### Biaxial strain in the (001) plane needed for a chosen in-plane stress in Cs2SnCl6 (Fm-3m)

At which biaxial strain in the (001) plane does the in-plane stress of Cs2SnCl6 (Fm-3m) reach -0.16 GPa, within 0.03 GPa? We answer this with PET-MAD-S 1.6 calculations in UPET. Calculations exist for -1.5, -0.75, +0.75 and +1.5 % and for no other settings.

We start at -1.5 %. The result is -0.30 GPa.

The current value is too low, and more stretching needs more tensile stress. We therefore try -0.75 % and get -0.16 GPa.

This lies within the tolerance of the target. The search took two runs.